Searching over biaxial strain in the (001) plane for a target volume per atom in MgZn2O3 (Imm2)

The aim here is to find the biaxial strain in the (001) plane that gives MgZn2O3 (Imm2) a volume per atom of 11.71 Å³, within 0.01 Å³. I ran the calculations with PBEsol in Quantum ESPRESSO. The available settings are -1.6, -0.8, 0, +0.8 and +1.6 %. No runs are possible between or beyond these values.

The first run, at 0 %, gave 11.80 Å³. The value so far is too high. Since stretching a crystal usually gives it more volume, I moved to -1.6 %, which gave 11.71 Å³. Since this lies within the tolerance, no further runs were needed. The search took two runs in total.